The question here is at which share of Rb replaced by Cs the Poisson's ratio of RbCl (rock salt) reaches 0.290, within 0.001. Calculations with PBEsol in VASP answer it. One thing to be aware of is that the setting cannot be varied freely. Runs are possible at 0, 25, 50, 75 and 100 % and at no other values.

I started at 50 %, which gives 0.296. That lies above the target, and from one run there is no way to know the right direction. So I checked 100 %, and it gives 0.304. This took the result further from the target. The next run is therefore on the other side, at 25 %, giving 0.290. That is close enough to 0.290, so no further runs were needed.